**Search over biaxial strain in the (0001) plane for the mean nearest-neighbour distance of Ti2Si3C5 (R3m)**

The aim was a mean nearest-neighbour distance of 1.9445 Å for Ti2Si3C5 (R3m), with a tolerance of 0.0020 Å, reached by varying the biaxial strain in the (0001) plane. All runs were done in UPET 0.3.1 at the PET-OMat-S level. Runs were available for -2.4, -1.2, 0, +1.2 and +2.4 %, and only for these.

Starting at +1.2 %, the calculation returned 1.9392 Å.

It is known that stretching a crystal usually moves its atoms apart. With the value too low, +2.4 % was chosen next and gave 1.9436 Å.

The result lay within the tolerance of the target, so no further runs were made.